## Matching a target minimum direct gap in NbAlO4 (C2/m) by varying the biaxial strain in the (100) plane

The biaxial strain in the (100) plane is sought at which the minimum direct gap of NbAlO4 (C2/m) reaches 5.516 eV, within 0.010 eV. This is answered by calculations with HSE06@PBE in GPAW. A separate method, PBE, was used earlier to relax the structures. Available settings: 0, +1.5, +3 and +4.5 %. No other settings can be run.

At +3 %, a first value of 5.576 eV is obtained. Too high a value is obtained. One run does not show the direction. A second run is therefore made at 0 %, with 5.747 eV. A straight line through the last two results points to about +4.1 %. The closest available setting, +4.5 %, gives 5.521 eV. The target of 5.516 eV is therefore reached within the tolerance. The search stops here.

The table below lists each run from the text above. The order is that in which the runs were made.

| strain (%) | minimum direct gap (eV) |
|---|---|
| 3 | 5.576 |
| 0 | 5.747 |
| 4.5 | 5.521 |